**Finding a crystal with a target band gap among crystals of space group Cmc2_1**

Among 10 crystals of space group Cmc2_1, I looked for one with a band gap of 1.783 eV (within 0.100 eV), calculating candidates one by one with r2SCAN in GPAW. Structural relaxation was carried out separately, with PBEsol, prior to these calculations.

Each candidate's mean atomic mass, which was available beforehand, is given below.

| candidate | mean atomic mass (u) |
|---|---|
| Ba2InSbTe5 | 127.69 |
| Li2GeO3 | 22.42 |
| Ti2N2O | 27.95 |
| Ba2InSbSe5 | 100.68 |
| Li2SnO3 | 30.10 |
| Na2Se3 | 56.58 |
| Li2SiO3 | 14.99 |
| AlGa2P3 | 43.23 |
| Li2PbO3 | 44.85 |
| Ga3As2N | 62.17 |

For crystals of space group Cmc2_1, previous results indicate that the mean atomic mass and the band gap tend to move in opposite directions: where the mean atomic mass is higher, the band gap is mostly smaller. This informs the order of candidates.

Starting with Li2SnO3, the result is 2.675 eV. Since the result is above the target, I chose a crystal with a higher mean atomic mass, namely Li2PbO3 (44.85 u), which gave 1.540 eV. A linear estimate from the last two results points to a mean atomic mass near 41.69 u. The closest remaining candidate is AlGa2P3, at 43.23 u, which gives 1.922 eV. I have to report that the search did not turn up the crystal. From the data collected so far, and following the selection rule, its mean atomic mass ought to lie between 43.23 u and 44.85 u. No candidate that has not yet been tried sits in that window. For reference, the closest result was 1.922 eV for AlGa2P3.